Among 14 crystals of space group P6_3/mmc, a crystal with a density of 7.01 g/cm³, within 0.40 g/cm³, is sought. The candidates are calculated individually with PBE in GPAW 26.7.0.

For all candidates, the mean atomic mass is available in advance, as follows.

| candidate | mean atomic mass (u) |
|---|---|
| HgTe | 164.09 |
| InSn2N | 91.56 |
| LiIn3 | 87.85 |
| InNiAg | 93.79 |
| RbMnBr3 | 76.02 |
| TaMoN2 | 76.23 |
| Rb3Sb | 94.54 |
| BaAl2P2 | 50.65 |
| Li3N | 8.71 |
| In2Bi | 146.21 |
| MoN | 54.98 |
| Ag | 107.87 |
| TaRu3 | 121.04 |
| Al3In | 48.94 |

Earlier results for crystals of space group P6_3/mmc show that those with a higher mean atomic mass mostly also have a higher density. This relation guides the choice of the next candidate.

For the first candidate, Al3In, the density comes out as 4.17 g/cm³. The result is too low, so a crystal with a higher mean atomic mass is taken next: RbMnBr3, with a mean atomic mass of 76.02 u. It gives 3.82 g/cm³. For RbMnBr3, the result departs from the target despite the trend, which indicates that factors other than mean atomic mass play a part. The search goes on. Being too low, the last result points to a higher mean atomic mass. Ag, with 107.87 u, is calculated next and gives 10.06 g/cm³. A straight line through the last two results puts the target at a mean atomic mass of about 92.30 u. Of the remaining candidates, InSn2N comes closest (91.56 u), and it gives 7.12 g/cm³. The search concludes with InSn2N, which gives 7.12 g/cm³. In all, four runs were made.